To locate the pressure that brings the maximum zone-centre phonon frequency without LO shift of AlGaAsP (Pmm2) to 438.81 cm⁻¹ (tolerance 2.00 cm⁻¹), we carried out a series of PBEsol calculations with VASP. Calculations are available only at the following settings: 0, 1.5, 3 and 4.5 GPa.

The first setting, 0 GPa, gives a value of 422.20 cm⁻¹. The first run used the extreme setting and returned a value that was too low. This left settings on a single side of it, of which 1.5 GPa was tried next. The result was 433.38 cm⁻¹.

The value approached the target but did not reach it. A run further along, at 4.5 GPa, gives 453.97 cm⁻¹. The results at 1.5 GPa and 4.5 GPa bracket the target. A run at the intermediate setting 3 GPa gives 443.96 cm⁻¹. Although the target of 438.81 cm⁻¹ is bracketed by the results at the adjacent settings 1.5 GPa and 3 GPa, neither result lies within the tolerance. Of the two, 3 GPa comes closest, giving 443.96 cm⁻¹. Interpolating linearly between them places the target near 2.3 GPa.